**Finding a crystal with a set maximum zone-centre phonon frequency without LO shift among crystals of space group I-4**

We searched 8 crystals of space group I-4 for a maximum zone-centre phonon frequency without LO shift of 737.24 cm⁻¹ within 20.00 cm⁻¹, running PBE in the unnamed code on one candidate at a time. Earlier calculations had given the bulk modulus for every candidate, as listed below.

```
candidate	bulk modulus (GPa)
ZnHgSiTe4	24.7
AlCuSiSe4	40.8
ZnHgSiS4	38.2
GaInHgTe4	22.3
Ga2CdSe4	31.7
SiGe5N8	192.6
ZnHgSiSe4	31.4
ScPO4	47.3
```

For crystals of space group I-4, a higher bulk modulus had mostly come with a higher maximum zone-centre phonon frequency without LO shift in earlier results, so the search followed that trend.

First, ZnHgSiTe4 was calculated and gave 340.36 cm⁻¹. To bring the value up, we picked AlCuSiSe4, with a higher bulk modulus of 40.8 GPa, and obtained 398.04 cm⁻¹. This was too low, so the next candidate had a higher bulk modulus: ScPO4, at 47.3 GPa. It gave 1060.48 cm⁻¹. The results from three runs and the search rule narrowed the bulk modulus of the wanted crystal to between 40.8 GPa and 47.3 GPa. No untried candidate fell inside those bounds, so the search ended without a find. The closest value obtained was 1060.48 cm⁻¹, for ScPO4.